At what strain along [11-20] under uniaxial stress does the uniaxial stress of BP (wurtzite) come to -9.628 GPa, within 1.000 GPa? To answer this, we carried out PBE calculations with GPAW. Runs could be performed only at -3, -1.5, +1.5 and +3 %.

At -3 %, the first calculation yields -12.778 GPa. At this point the value is too low. It is known that more stretching needs more tensile stress. Following this, we chose +1.5 %, which gives 5.660 GPa. Since the target falls between the values at -3 % and +1.5 %, we chose -1.5 %, which lies between them. This gives -6.139 GPa. The target of -9.628 GPa lies between the results for the neighbouring settings -3 % and -1.5 %, but neither result is within the tolerance. The closest is -3 %, with -12.778 GPa. A straight line between the two results reaches the target at about -2.3 %.